At which strain along [100] under uniaxial stress does the Fermi velocity of FeMo (Cmme) reach 4.30 ×10⁵ m/s, within 0.01 ×10⁵ m/s? This is answered by calculations with PBEsol in VASP. Calculations are available only at the following settings: -1, 0, +1 and +2 %.

Run 1 is made at +1 %. It gives 4.37 ×10⁵ m/s. The value is too high so far. To learn how it responds, the next run is at 0 %, giving 4.41 ×10⁵ m/s. From the last two results a linear estimate of +2.8 % follows. The nearest available setting to this is +2 %, which gives 4.30 ×10⁵ m/s. The deviation from the target is now within the tolerance. The search therefore ends after three runs.